Finding the pressure at which GeO2 (rutile) reaches a given volume per atom

Problem: find the pressure for which the volume per atom of GeO2 (rutile) equals 9.266 Å³ within a tolerance of 0.020 Å³. Calculations use PET-OMAD-S+D3(BJ) in UPET. Consider only 0, 2, 4 and 8 GPa, since runs at any other setting are not possible here.

Start with 8 GPa. The result is 9.004 Å³. The current result is too low. It is known that pressure lowers the volume per atom. The search therefore moves to 2 GPa, which gives 9.220 Å³.

A straight line through the last two runs reaches the target at about 0.7 GPa. The nearest available setting is 0 GPa, which gives 9.299 Å³. The search ends without a setting that meets the target 9.266 Å³. The results for the neighbouring settings 0 GPa and 2 GPa bracket it, yet both lie outside the tolerance. Setting 0 GPa comes closest, with 9.299 Å³. By linear interpolation, the target would be reached at about 0.8 GPa.